## Searching crystals of three elements for a target mean nearest-neighbour distance

In this example we had 11 crystals of three elements and wanted to find one with a mean nearest-neighbour distance of 2.2629 Å, within 0.0200 Å. We calculated the mean nearest-neighbour distance with PET-OMat-S in UPET, one candidate at a time.

The table below lists the mean atomic mass of each candidate, which was already known before the search.

| candidate | structure | mean atomic mass (u) |
|---|---|---|
| Fe3Co2Pd | P4/mmm | 65.30 |
| Si2Ge7Sn | R3m | 68.33 |
| GaTlSe2 | I222 | 108.01 |
| Zn2Cd3S5 | R3m | 62.83 |
| Al3Cu2Ag | P4/mmm | 52.65 |
| NbCrP8 | C2 | 39.27 |
| HfVS4 | Pc | 59.61 |
| Ti8CN3 | Cmmm | 36.41 |
| Mg3Cu3As4 | P-43m | 56.32 |
| CuBiS2 | Amm2 | 84.16 |
| ZrPbTe3 | P6_3/mmc | 136.24 |

We used a trend seen in earlier results for crystals of three elements: those with a higher mean atomic mass mostly had a larger mean nearest-neighbour distance. This guided which candidate we picked.

We began with Mg3Cu3As4 and obtained a mean nearest-neighbour distance of 2.5187 Å. The result was above the target. We therefore picked Ti8CN3, with a lower mean atomic mass of 36.41 u, and got 2.0841 Å. We drew a straight line through the last two results. It reached the target at a mean atomic mass of about 44.60 u, so we took NbCrP8, the closest remaining candidate at 39.27 u. It gave 2.2491 Å. That was close enough, and we had found the crystal we were after.